Using VASP 6.6.1 with PBEsol, a series of runs is made to locate the biaxial strain in the (10-10) plane at which the volume per atom of Sc3AlN4 (R-3m) matches 10.710 Å³ to within 0.020 Å³. Runs may be carried out at -0.75, 0, +0.75 and +1.5 %, and at no other settings.

At 0 %, the starting point, the result is 10.475 Å³. The value so far is too low. Since stretching a crystal usually gives it more volume, the next setting lies on the side this indicates, and +1.5 % gives 10.710 Å³. The result is within tolerance, which concludes the search.